## Finding the share of Al replaced by Ga that gives LiAlO2 (R3m) a chosen refractive index

We want to find the share of Al replaced by Ga at which LiAlO2 (R3m) has a refractive index of 1.809, give or take 0.010. To do so, we run calculations with r2SCAN in the unnamed code. The calculations can only be carried out at a fixed set of settings, namely 0, 33.3, 66.7 and 100 %.

We begin at 33.3 %, which gives 1.740.

This falls short of the target. One result alone cannot tell us the direction to go, so we try 100 % next and get 1.839.

If the result changed in a straight line, the target would lie at about 80 %. The run at 66.7 %, the nearest available setting, gives 1.786.

The target of 1.809 lies between the results for 66.7 % and 100 %, two neighbouring settings, but neither of them comes within the tolerance. The closer of the two is 66.7 %, with 1.786. A straight line drawn between the two results would reach the target at about 81 %.